Ge (P6_3/mmc): density against pressure

At which pressure does the density of Ge (P6_3/mmc) come to 5.248 g/cm³? The answer is found by calculations with PBE in GPAW 26.7.0. A deviation of up to 0.020 g/cm³ is accepted. Runs are possible only at the following settings: 0, 1.5, 3 and 6 GPa.

The search starts at 0 GPa. The result is 5.031 g/cm³. The value so far is too low. Since pressure raises the density, the next setting is taken from the side this points to. That setting is 1.5 GPa. It gives 5.150 g/cm³. A straight line through the last two runs reaches the target at about 2.7 GPa. The nearest available setting is 3 GPa. The run at 3 GPa gives 5.260 g/cm³. The target of 5.248 g/cm³ is reached within the tolerance. The search stops after three runs.